For HfSe2 (CdI2 type), the pressure giving a volume per atom of 23.6 Å³ within 0.1 Å³ is searched for, using PBE+D3(BJ) as implemented in VASP 6.6.1. The settings considered here are restricted to 0, 1, 2 and 4 GPa.

The first run, at 0 GPa, yields 24.2 Å³. It is known that pressure lowers the volume per atom. With the current value too high, the calculation was therefore repeated at 2 GPa, which yielded 23.0 Å³.

From a straight line through the two most recent results, the target is expected at about 1.0 GPa. The run is made at 1 GPa, the nearest available setting, and gives 23.6 Å³. The result is therefore sufficiently close to the target of 23.6 Å³, and no further runs were needed.